Goal of this search: a maximum zone-centre phonon frequency without LO shift of 778.9 cm⁻¹ for ScNbPb2O6 (Amm2), with a tolerance of 4.0 cm⁻¹. The setting varied is biaxial strain in the (001) plane. Calculations use PBEsol in VASP. Only a limited set of settings is available. It consists of -2, -1, 0, +1 and +2 %.

The search begins at 0 %, with a result of 732.7 cm⁻¹. The result is too low. One run says nothing about direction. So +1 % is tried. The result is 711.5 cm⁻¹. Draw a straight line through the last two results. It hits the target at about -2.2 %. We run the nearest setting, -2 %, and get 777.1 cm⁻¹. The result matches 778.9 cm⁻¹ within the tolerance. We stop here.

Here are the runs, in the order in which they were carried out.

```
strain (%),"max. phonon at Γ, no LO shift (cm⁻¹)"
0,732.7
1,711.5
-2,777.1
```